**Finding the pressure that gives HfTi2NbO8 (Pmmm) a set lattice parameter a**

Question: at which pressure does the lattice parameter a of HfTi2NbO8 (Pmmm) reach 3.0185 Å, within 0.0040 Å? Answered with r2SCAN calculations in VASP. Calculations can be done at 0, 4, 8 and 16 GPa only.

First run at 4 GPa: 3.0377 Å. The value so far is too high. Since pressure usually shortens the lattice parameters, the next setting is 16 GPa, which gives 3.0052 Å. Drawing a straight line through the last two results gives about 11.1 GPa. 8 GPa is the nearest setting and yields 3.0263 Å. The target of 3.0185 Å falls between the results of two adjacent settings, 8 GPa and 16 GPa. Both miss the tolerance, so the search stops without a match. The best available is 8 GPa at 3.0263 Å. A linear estimate places the target at about 11.0 GPa.